Adjustment of strain along [1-100] under uniaxial stress to reach the required maximum zone-centre phonon frequency without LO shift of InAgO2 (R-3m)

Calculations with HSEsol in the unnamed code were run to find the strain along [1-100] under uniaxial stress that brought the maximum zone-centre phonon frequency without LO shift of InAgO2 (R-3m) to 634 cm⁻¹ within 1 cm⁻¹. Runs were restricted to -2.4, -1.2, 0, +1.2 and +2.4 %.

The first run, at 0 %, gave 638 cm⁻¹. The result exceeded the target, and a single run did not show which way to go. A second run at +1.2 % gave 636 cm⁻¹. A straight line through the last two runs reached the target at about +2.4 %. The nearest available setting was +2.4 %, which gave 633 cm⁻¹. The target of 634 cm⁻¹ was met at +2.4 %, with 633 cm⁻¹, after three runs.